The aim is to find, among 9 crystals that contain silicon, one whose effective hole mass is 2.4 mₑ to within 0.1 mₑ. Each candidate is calculated in turn with PBEsol, using VASP 6.6.1. From earlier calculations, the band gap is already known for every candidate:

| candidate | band gap (eV) |
|---|---|
| Cd4Si3GeN8 (P1) | 1.515 |
| ZrSi2Ge4SnO16 (Cm) | 2.059 |
| Si4Ge (R-3m) | 0.428 |
| LuYSi2O7 (C2/c) | 4.701 |
| TiSiSn2O8 (P-1) | 1.835 |
| Ti2SiGeO8 (Immm) | 1.142 |
| Ti2Pt2SiGe (R3m) | 0.894 |
| TiSiO4 (Pmmm) | 1.221 |
| Si9Sn (I-4) | 0.475 |

Among crystals that contain silicon, a larger band gap has mostly gone with a larger effective hole mass in earlier results. We use that to guide the choice.

We start with Si9Sn, which gives an effective hole mass of 0.2 mₑ. Too low a value calls for a larger band gap. The candidate LuYSi2O7, with 4.701 eV, is calculated next and gives 2.6 mₑ. The result is too high, so the next band gap should be smaller. ZrSi2Ge4SnO16 has 2.059 eV. It gives 1.5 mₑ. No candidate left to try has a band gap between 2.059 eV and 4.701 eV, which is where the results so far and the search rule place the wanted crystal. The search therefore ends without finding it. For reference, the closest value was 2.6 mₑ, for LuYSi2O7.